In this section I look among 10 crystals that contain germanium for one whose elastic constant C33 is 151.97 GPa, to within 8.00 GPa. Each candidate was calculated in turn with SevenNet-l3i5, using SevenNet 0.13.0.

For each candidate I already have the volume per atom from previous calculations, which the following table lists.

```
candidate       structure  volume per atom (Å³)
NiIrGe           P6_3/mmc                 13.11
HfGeSe4            I4_1/a                 23.61
GeSnTe2            P4/mmm                 30.21
Zr3Co3SiGe2           P-6                 15.31
Sr2TiGeO6           P-3m1                 13.63
Si2Ge3Sn             P3m1                 24.17
Ni3PtSi2Ge2          P4mm                 13.33
TaNb3In2Ge4Sb2       I4mm                 19.36
VCu2Ge             P4/mmm                 13.10
Sr6SiGeO2          P4/mmm                 26.24
```

To choose among the candidates, I rely on a trend seen in earlier results for crystals that contain germanium: where the volume per atom is larger, the elastic constant C33 is mostly lower.

The first candidate is NiIrGe, with an elastic constant C33 of 328.11 GPa.

Since the value exceeds the target, the next candidate should have a larger volume per atom. I chose Si2Ge3Sn (24.17 Å³) and obtained 110.64 GPa.

A straight line through the last two results puts the target at a volume per atom of about 22.07 Å³. Of the remaining candidates, HfGeSe4 comes nearest, at 23.61 Å³, and it gives 106.10 GPa.

With HfGeSe4 the value went the wrong way, against the expected tendency. Clearly the volume per atom does not settle the matter alone, and the search goes on. Since the value falls short of the target, the next candidate should have a smaller volume per atom. I chose TaNb3In2Ge4Sb2 (19.36 Å³) and obtained 148.86 GPa.

With this, I have found the crystal sought. The search took four runs.